For Ge3Sn2Te5 (C2/m), we seek the biaxial strain in the (001) plane at which the volume per atom equals 29.76 Å³ within 0.03 Å³, using MACE-MPA-0 calculations in MACE. For reference, the available settings are 0, +0.5, +1 and +1.5 %, and no others.

Starting at 0 %, the calculation gives 29.21 Å³. It is known that stretching a crystal usually gives it more volume. With the current value too low, the next setting to try is +0.5 %, which yields 29.39 Å³. From the last two runs, a linear estimate gives roughly +1.53 %. The next run is at +1.5 %, the nearest available setting, with a result of 29.75 Å³. The result meets the target within the tolerance, which ends the search after three runs.